Calculations with PBE+D3(BJ) in CP2K 2026.2, done one candidate at a time, were used to find which of 14 films that contain oxygen has an ionisation energy of 6.1 eV, within 0.1 eV.

Each candidate already has a calculated band gap from earlier work. These are the values:

| candidate | crystal structure | film | band gap (eV) |
|---|---|---|---|
| SrCuO2(001) | Cmcm | 3.9 Å | 0.40 |
| TeO2(001) | P4_32_12 | 5.6 Å | 0.83 |
| SiO2(0001) | P3_221 | 5.5 Å | 3.69 |
| Ga2SiGeO7(010) | Cm | 8.1 Å | 1.96 |
| SnO2(100) | rutile | 4.8 Å | 1.50 |
| CeO2(111) | fluorite | 6.3 Å | 1.76 |
| Bi2TeO2(101) | I4/mmm | 3.8 Å | 0.97 |
| MgO(001) | rock salt | 4.2 Å | 3.43 |
| AlInO3(100) | C2/m | 12.8 Å | 2.38 |
| GeSnO4(100) | P-42_1m | 9.2 Å | 1.30 |
| AlGaO3(0001) | R-3 | 8.8 Å | 3.53 |
| In2O3(0001) | R-3c | 9.7 Å | 1.29 |
| ZnO(10-10) | wurtzite | 8.4 Å | 1.07 |
| LiGaO2(110) | P4/mmm | 4.2 Å | 1.20 |

Previous results for films that contain oxygen say that a larger band gap mostly means a higher ionisation energy, at least within this group. The search relies on that. I started with Ga2SiGeO7(010). Result: 7.5 eV. Too high, so next a crystal with a smaller band gap: TeO2(001) (0.83 eV), which gives 6.1 eV. This crystal meets the target within the tolerance. Total: two runs.